The target is a mean nearest-neighbour distance of 3.0291 Å for SnSb2Te4 (single layer), with a tolerance of 0.0010 Å. The setting varied is biaxial strain in its plane, and each point is calculated with PET-OMAD-S in UPET. No settings other than -1.2, 0, +1.2 and +2.4 % can be run.

At 0 %, the first calculation yields 3.0371 Å.

The value so far is too high. Since stretching a crystal usually moves its atoms apart, the next run uses -1.2 %, which gives 3.0293 Å.

With the result this close to 3.0291 Å, within the tolerance, no further runs are needed. The search took two runs.